### Selecting the biaxial strain in the (001) plane for a given density of states near the Fermi level in Fe2CoPd (P4/mmm)

This section seeks the biaxial strain in the (001) plane for which Fe2CoPd (P4/mmm) attains a density of states near the Fermi level of 0.980 states/eV per atom, allowing a deviation of 0.010 states/eV per atom. The density of states near the Fermi level is calculated with vdW-DF-cx using VASP 6.6.1. Prior to these calculations, the crystal structures were relaxed with PBE. Runs were possible at -4.5, -3, -1.5 and 0 % only, and the discussion below is confined to these settings.

At −1.5 %, the initial calculation yields a value of 0.822 states/eV per atom. The result is too low. Since one run alone does not indicate the direction in which to proceed, a further calculation follows at −4.5 %, which yields 0.983 states/eV per atom. With this result, the target of 0.980 states/eV per atom is met within the tolerance, and the search concludes after two runs. Between the runs, interpolation gives about −4.44 % as the setting at which the value would be exactly 0.980 states/eV per atom.